A target ionisation energy among films with (010) faces

Let's search 8 films with (010) faces for one whose ionisation energy comes to 4.65 eV, within 0.10 eV, calculating one candidate at a time with RPBE in VASP. Before any of these calculations, the crystal structures had been relaxed with PBE, which is another method.

Earlier calculations have the band gap for all the candidates, listed below.

| candidate | crystal structure | film | band gap (eV) |
|---|---|---|---|
| ZnCd2Se2S(010) | Cm | 8.4 Å | 1.70 |
| Zn2Cd2Hg2Te3Se3(010) | – | 9 Å, Se at the surface | 0.89 |
| SiGe2C3(010) | Cm | 9.6 Å | 0.17 |
| Sc4AlInN6(010) | Cmmm | 6.7 Å | 1.01 |
| ZnCdHgTe3(010) | – | 9 Å, Te at the surface | 1.13 |
| ZrHfO4(010) | Pc | 15.9 Å | 3.82 |
| LiBC5(010) | Amm2 | 11.5 Å | 0.31 |
| TiO2(010) | Pnma | 9.4 Å | 2.95 |

Because earlier results for films with (010) faces show a larger band gap mostly paired with a higher ionisation energy, the band gap guides which candidate to try.

First up is Zn2Cd2Hg2Te3Se3(010), at 5.29 eV. That is too high, so a crystal with a smaller band gap comes next: SiGe2C3(010), with a band gap of 0.17 eV. It gives 4.52 eV. A straight line through the last two results puts the target at a band gap of about 0.29 eV. Of the candidates left, LiBC5(010) is nearest, at 0.31 eV, and gives 5.13 eV. Between 0.17 eV and 0.31 eV: that's the band gap the wanted crystal should have, judging by the results and the rule we followed. Unfortunately, none of the untried candidates has a band gap in that interval, so there's nothing left to pick. Of the three runs we made, the one that got nearest was for SiGe2C3(010), at 4.52 eV.